### Target density of TiMnO3 (R3c) and the corresponding pressure

At what pressure does TiMnO3 (R3c) have a density of 5.035 g/cm³, within 0.010 g/cm³? This is determined by calculation, using PBEsol in GPAW. The settings that can be calculated are 0, 2.5, 5, 7.5 and 10 GPa. Values in between cannot be run.

At 0 GPa the result is 4.786 g/cm³. The result stands too low, and pressure raises the density. On that basis 5 GPa is chosen next and gives 4.914 g/cm³. On a linear estimate the target lies at roughly 9.7 GPa, so the next run was at 10 GPa. It gives 5.033 g/cm³. That lies within tolerance, and no further runs are needed.